This search looks for the strain along [110] under uniaxial stress at which the volume per atom of W (bcc) equals 15.411 Å³, to within 0.005 Å³. All runs are done with EAM in LAMMPS 22 Jul 2025. The search is limited to the settings -1.5, -1, -0.5 and 0 %, since runs are possible there and nowhere else.

Starting at -1.5 %, the calculation gives 15.384 Å³.

The current result is too low, and stretching a crystal usually gives it more volume. The search therefore continues with -1 %, which gives 15.414 Å³. That lies within the tolerance around the target of 15.411 Å³. The search stops here.